# Dependence of the minimum direct gap of ZrTiSn2O6 (P4mm) on pressure

For ZrTiSn2O6 (P4mm), the pressure was sought at which the minimum direct gap equals 2.37 eV to within 0.01 eV, using Quantum ESPRESSO 7.5 with PBE. No settings other than 0, 2, 4 and 8 GPa are accessible in the calculations.

An initial calculation at 0 GPa resulted in 2.41 eV. A value that was too high was obtained with the first run, which used an extreme setting. Settings on one side only are left to be tried. 4 GPa was run next and yielded 2.34 eV. Joining the last two results by a straight line puts the target at roughly 2.3 GPa. At 2 GPa, the nearest available setting, the result was 2.37 eV. This lies within the tolerance, and the search was completed.